Among 12 crystals that contain lead, the aim is a band gap of 0.353 eV (tolerance 0.080 eV). Candidates are calculated one by one using LDA in PySCF. The structures used here were obtained from an earlier relaxation with PBE. The mean atomic mass of each candidate is already known and listed below.

| candidate | mean atomic mass (u) |
|---|---|
| GePb (zinc blende) | 139.91 |
| Pb4SeS3 (R-3m) | 125.49 |
| GeSn2Pb (P3m1) | 129.31 |
| HgPb2Se3 (P-3m1) | 141.98 |
| TiSnPb2O6 (P4/mmm) | 67.70 |
| CsPbBr3 (cubic perovskite) | 115.96 |
| K2Si2Pb2O7 (P-3) | 50.83 |
| CsPbBr3 (I4/mcm) | 115.96 |
| HfPbO3 (cubic perovskite) | 86.74 |
| HfTiPb2O6 (P4/mmm) | 73.68 |
| Pb3Te2Se (P-3m1) | 159.30 |
| PbTe (rock salt) | 167.40 |

Earlier results for crystals that contain lead show that a higher mean atomic mass mostly goes with a smaller band gap, which guides the choice of candidates.

1. For GePb, the first candidate, the band gap comes out as 0.000 eV.
2. This is too low, so a crystal with a lower mean atomic mass follows: Pb4SeS3, with 125.49 u. It gives 0.316 eV.

With the target of 0.353 eV met, this crystal is the one sought, found after two runs.